### Finding the pressure at which RuAs2 (Pnnm) reaches a target lattice parameter c

The question is at which pressure the lattice parameter c of RuAs2 (Pnnm) reaches 2.9958 Å, within 0.0060 Å. This can be answered with calculations using MACE-MPA-0 in MACE. The set of settings is fixed at 0, 4, 8 and 16 GPa, and runs outside that set are not possible.

At 0 GPa the result is 3.0316 Å. Here it helps to recall that pressure usually shortens the lattice parameters. The value is currently too high, so the next run uses 8 GPa and gives 2.9658 Å.

From a straight line through the two most recent results, the target should be at about 4.4 GPa. The run at 4 GPa, as close as possible to that, gives 2.9977 Å. That falls within the tolerance around the target, which ends the search.

The full list of runs, in the order they were carried out, is below.

```
pressure (GPa),c (Å)
0,3.0316
8,2.9658
4,2.9977
```